## A search among films with (100) faces that contain sulfur for a chosen electron affinity

Among 9 films with (100) faces that contain sulfur, we look for an electron affinity of 4.17 eV, within 0.05 eV. Calculations with LDA in CP2K test the candidates one after another. Structure relaxation was done separately, with r2SCAN.

Below is the band gap of each candidate, taken from earlier calculations.

| candidate | crystal structure | film | band gap (eV) |
|---|---|---|---|
| CsCSN(100) | Pnma | 12.3 Å | 3.908 |
| ZnCd2Se2S(100) | I-4m2 | 10.5 Å | 1.258 |
| Cd5Se4S(100) | Immm | 3.9 Å | 1.443 |
| InAgS2(100) | Pna2_1 | 10.5 Å | 0.802 |
| Zn5TeS4(100) | I-4m2 | 5.9 Å | 1.383 |
| Zn5SeS4(100) | Imm2 | 7.7 Å | 2.243 |
| CdAg2SiS4(100) | I-42m | 5.5 Å | 2.176 |
| Zn2CdSeS2(100) | I-4m2 | 7.9 Å | 1.708 |
| LaCuSO(100) | P4/nmm | 3.9 Å | 1.288 |

We can use a trend here. Earlier results for films with (100) faces that contain sulfur show that the electron affinity is mostly smaller where the band gap is larger. This points to the next candidate. The first candidate is CsCSN(100). Its electron affinity comes out at 1.60 eV. Below target, so the search turns to a smaller band gap. Cd5Se4S(100) has 1.443 eV and gives 4.29 eV. Draw a straight line through the last two results. It reaches the target near a band gap of 1.553 eV. The closest remaining candidate is Zn2CdSeS2(100) (1.708 eV), which gives 4.19 eV. It meets the tolerance. This crystal is the answer, found after three runs.